## Finding the thickness of a film with (110) faces that gives MgZnCd2S2O2 (Amm2) a chosen electron affinity

Task: find the thickness of a film with (110) faces that brings the electron affinity of MgZnCd2S2O2 (Amm2) to 4.4 eV. The result may deviate by 0.1 eV. We compute with PBE in the unnamed plane-wave code. We can run the calculation at 3.5, 5.2, 7 and 8.7 Å, and at no other setting.

First run: at 7 Å, the value is 4.2 eV. The value lies below the target. The direction is not yet known. So we try 8.7 Å, which gives 4.4 eV. The target of 4.4 eV is met within the tolerance. The search stops here.